The question addressed here is which of 9 crystals that contain tellurium reaches a Fermi velocity of 3.736 ×10⁵ m/s, with a tolerance of 0.100 ×10⁵ m/s. It is answered by calculating the Fermi velocity with PBEsol in SIESTA, candidate by candidate. The crystal structures had been relaxed with PBE before these calculations were performed. Each candidate is listed below with its previously known mean atomic mass.

| candidate | mean atomic mass (u) |
|---|---|
| RbMnTe2 (I-4m2) | 99 |
| LaTe (rock salt) | 133 |
| Cd2TeSe (R-3m) | 108 |
| CrTe (NiAs type) | 90 |
| PtTe2 (CdI2 type) | 150 |
| MnNiTeSe (P3m1) | 80 |
| Mn2TeS (R3m) | 67 |
| InTe (rock salt) | 121 |
| MnCdTe2 (P-3m1) | 106 |

Among crystals that contain tellurium, earlier results indicate that a higher mean atomic mass mostly goes with a higher Fermi velocity. The choice of candidates follows this trend.

For the first candidate, LaTe, the calculation yields 6.760 ×10⁵ m/s. With the value too high, RbMnTe2 is chosen next for its lower mean atomic mass of 99 u. The calculation returns 3.769 ×10⁵ m/s. This crystal therefore meets the target of 3.736 ×10⁵ m/s within the tolerance and is the one sought.